Which of 8 films that contain aluminium has an ionisation energy of 5.685 eV, within 0.080 eV? The ionisation energy is calculated with vdW-DF-cx in SIESTA, one candidate at a time. Before these calculations, all structures had been relaxed with r2SCAN. Earlier calculations supply the following values of band gap:

| candidate | crystal structure | film | band gap (eV) |
|---|---|---|---|
| Sc4AlGaN6(010) | C2/m | 13.8 Å | 0.65 |
| ScAl3N4(11-20) | P3m1 | 8.0 Å | 2.54 |
| Al5AsP4(100) | Imm2 | 7.8 Å | 1.40 |
| Sc4AlN5(010) | Immm | 8.9 Å | 0.35 |
| Al2GaIn2As5(11-20) | R3m | 8.3 Å | 1.24 |
| AlN(10-10) | wurtzite | 16.2 Å | 2.82 |
| Al4SbAs2P(11-20) | P3m1 | 8.2 Å | 1.41 |
| Al3InN4(010) | Cm | 8.0 Å | 1.62 |

Among films that contain aluminium, a larger band gap mostly goes with a higher ionisation energy, according to earlier results. The search uses this.

The search starts with ScAl3N4(11-20): 4.861 eV. That is too low, so a crystal with a larger band gap comes next: AlN(10-10), with 2.82 eV. It gives 5.680 eV. That meets the target of 5.685 eV, and the search stops after two runs.